For Si3GeSn2 (Imm2), the task is to locate the biaxial strain in the (001) plane that gives a mean nearest-neighbour distance of 2.486 Å, with a tolerance of 0.001 Å. The runs are done with GFN1-xTB in tblite. It is worth keeping in mind that the runs are limited to a fixed set of settings, namely -2, -1, 0, +1 and +2 %.

The first run, at -2 %, gives 2.479 Å. As stretching a crystal usually moves its atoms apart, and the present value is too low, the search moves towards 0 %. With this setting we obtain 2.493 Å.

The linear estimate from the last two runs is about -1.0 %. The nearest available setting is -1 %, and there the value is 2.486 Å. This agrees with the target within the tolerance, which concludes the search.